**Selecting among films that contain lead by work function**

Among 13 films that contain lead, we seek one whose work function is 4.15 eV within 0.02 eV, calculating candidates one by one with PBEsol in the unnamed code.

Values of the mean nearest-neighbour distance, known from earlier calculations, are given for each candidate in the table below.

| candidate | crystal structure | film | mean nearest-neighbour distance (Å) |
|---|---|---|---|
| Sn4Pb(100) | I-4m2 | 7.0 Å | 2.9476 |
| Si7Pb(11-20) | R3m | 3.9 Å | 2.3815 |
| TaPbSe2(11-20) | P-6m2 | 8.5 Å | 2.6380 |
| Si2Ge3Pb(010) | Imm2 | 12.2 Å | 2.4647 |
| SiGe2Pb(010) | Pmn2_1 | 8.5 Å | 2.4526 |
| InPb4Te5(100) | I4/mmm | 4.5 Å | 2.9948 |
| GeSnPb3C3(11-20) | P3m1 | 5.9 Å | 2.1162 |
| ThPb3(111) | – | 11 Å, Pb at the surface | 3.2768 |
| ZnPdRuPb(110) | P4mm | 11.4 Å | 2.6400 |
| SnPb4Se5(010) | R-3m | 6.4 Å | 2.8120 |
| Nb5Cd9Pb6(111) | – | 12 Å, Pb at the surface | 2.9533 |
| Li4Ag2PbBi(11-20) | R3m | 7.1 Å | 2.7263 |
| Ti7Ru14Si5Pb2(110) | – | 15 Å, Pb at the surface | 2.5425 |

For films that contain lead, earlier results link a larger mean nearest-neighbour distance with a smaller work function in most cases, which indicates where to look next.

1. For Ti7Ru14Si5Pb2(110), the first candidate, the result is 4.19 eV.
2. The next candidate, TaPbSe2(11-20), has a larger mean nearest-neighbour distance of 2.6380 Å, chosen because the last result was too high. Its result is 4.16 eV.

This is the crystal that matches 4.15 eV, found after two runs.